A search among films with (100) faces for a wanted minimum direct gap

The question is this. Which of 10 films with (100) faces has a minimum direct gap of 2.52 eV, within 0.07 eV? The minimum direct gap is calculated for one candidate at a time, with PBE in VASP.

For each candidate, the mean nearest-neighbour distance has already been calculated. We collect these values here.

| candidate | crystal structure | film | mean nearest-neighbour distance (Å) |
|---|---|---|---|
| Tl2CdSnTe4(100) | I-42m | 4.3 Å | 3.0211 |
| Ga2SbP(100) | Pmn2_1 | 4.1 Å | 2.3993 |
| Ga2AsP(100) | Pmn2_1 | 5.9 Å | 2.3852 |
| Zr3Ti2O10(100) | – | 9 Å, Ti at the surface | 1.9783 |
| SrSnO3(100) | Pnma | 5.8 Å | 2.1105 |
| HfGeO4(100) | I-4m2 | 5.8 Å | 1.8746 |
| Mg5Te2S3(100) | I-4m2 | 4.3 Å | 2.4903 |
| Cd3TeSeS(100) | Imm2 | 6.6 Å | 2.6229 |
| HfO2(100) | P4_2/nmc | 7.2 Å | 2.0152 |
| ZrHfTi2O8(100) | I-4m2 | 10.2 Å | 1.8664 |

The choice is guided by a trend. For films with (100) faces, those with a larger mean nearest-neighbour distance mostly show a smaller minimum direct gap.

A first calculation, for Mg5Te2S3(100), gives a minimum direct gap of 1.81 eV. This is too low. The next candidate should have a smaller mean nearest-neighbour distance. We take SrSnO3(100), with a mean nearest-neighbour distance of 2.1105 Å. It gives 1.80 eV. Contrary to the guide, SrSnO3(100) took us further from the target. Evidently the mean nearest-neighbour distance does not decide everything. We go on. Since the result is too low, the next candidate has a smaller mean nearest-neighbour distance. I chose ZrHfTi2O8(100) (1.8664 Å), which gives 3.04 eV. A straight line through the two latest results suggests a mean nearest-neighbour distance of about 1.9688 Å. Since Zr3Ti2O10(100) lies nearest, at 1.9783 Å, it is calculated next. The value is 1.67 eV. A straight line through the last two results puts the target at a mean nearest-neighbour distance of about 1.9089 Å. Of the remaining candidates, HfGeO4(100) comes nearest, at 1.8746 Å. It gives 2.55 eV. This is the crystal we were looking for.